Goal: a minimum direct gap of 3.40 eV (tolerance 0.02 eV) for LaCN2Cl (P2_1/m), by adjusting the biaxial strain in the (001) plane. Method: PBE in Quantum ESPRESSO. All structures used here had first been relaxed with PBEsol. The available settings are limited to 0, +1.5, +3 and +4.5 %, and I have no runs at any other value.

At +3 %, the first result was 3.47 eV.

With the value too high and only one run done, I chose 0 % as a probe. It gave 3.69 eV.

The linear estimate from the two latest runs is +4.0 %. Taking the nearest setting, +4.5 %, I obtained 3.36 eV.

This search stops without a setting that meets the tolerance. The target of 3.40 eV falls between the results of the adjacent settings +3 % and +4.5 %, and neither is close enough. The best available is +4.5 %, which gave 3.36 eV. A linear estimate between them places the target at about +4.0 %.